Using the unnamed code with r2SCAN, we calculate the minimum direct gap of 13 crystals that contain gallium one at a time until one comes within 0.080 eV of 1.547 eV. Each candidate's volume per atom has been calculated before, and the values are gathered here.

\begin{tabular}{lr}
\hline
candidate & volume per atom (Å³) \\
\hline
GaBP2 (R3m) & 15.84 \\
Al2GaInN4 (P-42m) & 11.82 \\
YV2GaO8 (I-4) & 10.79 \\
AlGa2AsN2 (C222\_1) & 14.28 \\
SrTiGa2O6 (P4/mmm) & 10.77 \\
ZrHfGa2P4F2 (Imm2) & 19.09 \\
Y2ScGaN4 (Cm) & 12.81 \\
Ga2InAs3 (P6\_3mc) & 24.63 \\
Ga4SbAs2P (Cm) & 23.53 \\
MgGa2SiN4 (I-42m) & 10.95 \\
Ga5As4P (Cm) & 22.22 \\
Ga3In2P5 (R3m) & 22.42 \\
Y2Sc3GaN6 (R3) & 14.33 \\
\hline
\end{tabular}

Earlier work on crystals that contain gallium suggests a helpful rule for them: where the volume per atom is larger, the minimum direct gap is mostly smaller. This guides the choice. The search opens with Ga2InAs3, and its minimum direct gap is 0.295 eV. The value falls short, so we move to ZrHfGa2P4F2, with a smaller volume per atom of 19.09 Å³, and obtain 0.184 eV. Here the trend fails: ZrHfGa2P4F2 lands further from the target, so factors other than the volume per atom must play a part. The search goes on. Since the result is below the target, the next candidate should have a smaller volume per atom. We pick Al2GaInN4 (11.82 Å³), which gives 2.368 eV. A linear estimate through the two most recent results gives a volume per atom of about 14.55 Å³. Of the candidates still available, Y2Sc3GaN6 lies nearest at 14.33 Å³, and its result is 2.308 eV. That is too high, so we turn to a crystal with a larger volume per atom: GaBP2, whose volume per atom is 15.84 Å³. It gives 1.517 eV. This is the crystal we were looking for, so the search stops here.